### MgHgS2 (R3m): the biaxial strain in the (0001) plane that gives a wanted density

We searched for the biaxial strain in the (0001) plane that brings the density of MgHgS2 (R3m) to 5.34 g/cm³ within 0.01 g/cm³, using LDA in VASP. Runs are available only at -3.6, -2.4, -1.2 and 0 %.

First result: 5.15 g/cm³, at 0 %. With the value too low and given that stretching a crystal usually lowers its density, the search continues at -2.4 %: 5.27 g/cm³. From a straight line through the last two runs, the estimate is -3.8 %. The run at -3.6 %, nearest to it, gives 5.34 g/cm³. This lies close enough to the target of 5.34 g/cm³, and the search is complete after three runs.